PET-OMat-S calculations in UPET are used to find the biaxial strain in the (10-10) plane that gives VSi2 (P6_422) a mean nearest-neighbour distance of 2.40 Å. A result within 0.01 Å counts as a match. No setting other than -4.5, -3, -1.5 and 0 % is open for a run.

Starting at 0 % gives a value of 2.49 Å.

The value so far is too high. It is known that stretching a crystal usually moves its atoms apart. The next setting is therefore -3 %. It gives 2.43 Å.

The next setting comes from a straight line through the last two runs, which gives about -4.5 %. The nearest available choice is -4.5 %. The run there gives 2.40 Å.

That is within the allowed distance from 2.40 Å. The search is complete.